Density across crystals of space group R3m: a search for a target value

Among 13 crystals of space group R3m, we look for a density of 3.5 g/cm³ within 0.2 g/cm³, computing each candidate with r2SCAN in VASP 6.6.1.

Each candidate comes with a known mean atomic mass, as listed here:

```
candidate  mean atomic mass (u)
Sn3C                      92.04
TiAl3                     32.20
PbS                      119.63
MgZnTe2                   86.22
Ga2AsP                    61.34
CsMgBiO3                  69.03
Ga2PN                     46.11
PbTe                     167.40
Si3Ge                     39.22
B2BiAs                    76.38
CdTe                     120.00
AlBAs2                    46.91
InSe                      96.90
```

Earlier results indicate that, among crystals of space group R3m, the density is mostly higher when the mean atomic mass is higher. We let this guide the search.

Candidate one is InSe, which yields 5.4 g/cm³.

The result lies above the target. We move to a lower mean atomic mass and choose AlBAs2 (46.91 u), which yields 4.3 g/cm³.

Since the result is too high, we go to a lower mean atomic mass: TiAl3, at 32.20 u, gives 3.5 g/cm³.

The result lies within the tolerance. We take this crystal as the answer and end the search.